**Picking from point defects in crystals that contain oxygen the crystal closest to a target change in volume per atom**

Target: a change in volume per atom of 1.4 %, give or take 0.2 %. Candidates: 12 point defects in crystals that contain oxygen. Method: MACE-MPA-0+D3(BJ) in MACE, one crystal per run. Earlier calculations give the distance to the site's neighbours for each candidate, as follows.

| candidate | crystal structure | defect | mean distance to neighbours (Å) |
|---|---|---|---|
| CaGe2O5 | P-1 | 3.33% Se | 2.3682 |
| ScGaBi2O6 | R3 | Ge-doped, cell of 40 atoms | 2.3426 |
| Rb2MoO4 | C2/m | Cl-doped, cell of 28 atoms | 2.3770 |
| Ta3NbO10 | Cm | F-doped, cell of 28 atoms | 2.1969 |
| LiTaO3 | R3c | 8.33% N | 2.0860 |
| LiO | P6_3/mmc | Mg-doped, cell of 32 atoms | 1.9972 |
| VAsO5 | Pmn2_1 | P-doped, cell of 28 atoms | 1.6887 |
| Mg2GeSnO6 | R3 | Sb-doped, cell of 40 atoms | 2.2959 |
| SiGeO4 | Cmmm | 6.25% N, −1% biaxial strain in the (001) plane | 1.8021 |
| AlGaO3 | R3 | Si-doped, cell of 40 atoms | 1.8325 |
| Mg2GeO4 | spinel | Sn-doped, cell of 56 atoms | 1.9748 |
| ZrO2 | P2_1/c | S-doped, cell of 24 atoms | 2.5568 |

Among point defects in crystals that contain oxygen, a larger distance to the site's neighbours has mostly gone with a larger change in volume per atom in earlier results, so the search uses that.

SiGeO4 with 6.25% N first. Its change in volume per atom is 0.3 %. Too low, so we go to a larger distance to the site's neighbours: Mg-doped LiO (1.9972 Å), which gives 1.2 %. That settles it. This crystal is the one looked for.